The task is to find the biaxial strain in the (100) plane at which TaPO5 (C2/c) has a minimum direct gap of 4.221 eV, within 0.005 eV. The runs use r2SCAN in VASP. Runs can be made only at -3.6, -2.4, -1.2 and 0 %. Settings in between cannot be run.

The search begins at 0 %, with a result of 4.141 eV.

A value that is too low at an end setting leaves one direction open. The search takes that direction. −2.4 % gives 4.219 eV. The target was 4.221 eV. This result is within the tolerance, so the search ends.